**A crystal with a given maximum zone-centre phonon frequency without LO shift among crystals of three elements**

Which of 14 crystals of three elements has a maximum zone-centre phonon frequency without LO shift of 273 cm⁻¹, within 20 cm⁻¹? The maximum zone-centre phonon frequency without LO shift is calculated with PBE in VASP, one candidate at a time. From earlier calculations, the candidates have the following volumes per atom:

| candidate | volume per atom (Å³) |
|---|---|
| AlCuSe2 (I-42d) | 22.28 |
| Li8Se3O (Pm-3m) | 15.34 |
| HgPd3C (Pm-3m) | 14.80 |
| Cu2AsF (P-4m2) | 15.86 |
| Pb5SeS4 (Immm) | 27.68 |
| Al3PN2 (Cmc2_1) | 13.24 |
| Cd5Se4S (R3m) | 29.05 |
| CaCrO4 (I4_1/amd) | 14.16 |
| Zr5SiN8 (F-43m) | 12.84 |
| Ga3AlN4 (Pm) | 11.48 |
| AlNi2Si (P4/mmm) | 11.56 |
| Al3RhIr2 (P4/mmm) | 13.65 |
| NaLi2F3 (I4/mmm) | 10.19 |
| CdPbTe2 (P3m1) | 41.94 |

Guide for the search: in earlier results for crystals of three elements, a larger volume per atom mostly came with a lower maximum zone-centre phonon frequency without LO shift.

Starting with CdPbTe2, the maximum zone-centre phonon frequency without LO shift comes out as 130 cm⁻¹.

Below the target: the next choice is Cd5Se4S, with a smaller volume per atom of 29.05 Å³, giving 261 cm⁻¹.

This is the crystal sought. It was found after two runs.